## Finding the strain along [1-100] under uniaxial stress that gives SrCaO2 (P-6m2) the wanted volume per atom

The question here is at which strain along [1-100] under uniaxial stress the volume per atom of SrCaO2 (P-6m2) reaches 15.082 Å³, within 0.010 Å³. Calculations with PBEsol in VASP are used to answer it. Calculations can be run only at the following settings: -1, 0, +1 and +2 %.

A first run at +2 % gives 15.246 Å³. So far the result is too high. It is known that stretching a crystal usually gives it more volume, and this points to +1 % as the next setting. That run gives 15.164 Å³. A straight line through the last two runs reaches the target at about 0.0 %. The nearest available setting is 0 %, which gives 15.085 Å³. With this result inside the tolerance, the search for 15.082 Å³ is complete after three runs.